# Determination of the shear strain between [1-100] and [0001] that yields a target band gap in LiNbO3 (R3c)

At which shear strain between [1-100] and [0001] does the band gap of LiNbO3 (R3c) come to 5.328 eV, within 0.006 eV? This is determined from HSE06@PBE calculations carried out in GPAW. Prior to these calculations, all structures were relaxed with PBE. The set of settings at which runs are possible is limited to 0, +2.25, +4.5 and +6.75 %.

The first run, at +2.25 %, gives 5.409 eV. This is too high, and a single run does not show in which direction to move. A second run is therefore made at +4.5 %, giving 5.352 eV. The last step went in the right direction but not far enough. The next run, at +6.75 %, further along, gives 5.329 eV. The result is within the tolerance, so the search is complete after three runs.

For reference, the runs described above are tabulated below in the sequence in which they were carried out.

| strain (%) | band gap (eV) |
|---|---|
| 2.25 | 5.409 |
| 4.5 | 5.352 |
| 6.75 | 5.329 |